Calculations with PET-MAD-S 1.6 in UPET locate the pressure that brings the mean nearest-neighbour distance of NiCuRu (Imm2) to 2.4876 Å, within 0.0010 Å. The computed data cover only the settings 0, 2.5, 5, 7.5 and 10 GPa.

Initially, at 0 GPa, the value is 2.5135 Å. The value so far is too high. Since pressure usually brings the atoms closer together, the next run uses 2.5 GPa, which gives 2.5064 Å.

A straight line through the last two runs reaches the target at about 9.1 GPa, and the nearest available setting, 10 GPa, gives 2.4871 Å. This is within the tolerance of the target, and the search ends.